Calculations with PBE, run in SIESTA, were used to find the strain along [111] under uniaxial stress that brings the density of ZnAu (CsCl type) to 13.42 g/cm³, allowing a deviation of 0.01 g/cm³. For this question the available runs cover -0.5, 0, +0.5 and +1 % only.

At +1 %, the starting point, the calculation yields 13.36 g/cm³.

The value so far is too low, and since stretching a crystal usually lowers its density, the next setting to try is 0 %, which gives 13.43 g/cm³. The result lies within the allowed deviation from the target, so the search ends after two runs.